Target: minimum direct gap of 4.780 eV for SiO2 (rutile), within 0.030 eV. Setting to vary: strain along [001] under uniaxial stress. Calculations with LDA in FLEUR MaX-R8.1. Before these runs, all structures were relaxed with PBEsol. We can compute at 0, +1.5, +3 and +4.5 % and at no other settings.

Started at 0 %. Result: 5.346 eV.
The first run used the setting at one end of the range. Its value was too high. Only settings on one side are left, so +1.5 % is next. It gives 5.152 eV.
By a straight line through the last two points, the target lies at about +4.4 %. The run at +4.5 %, the closest setting available, gives 4.772 eV.
That is within the tolerance. We stop here.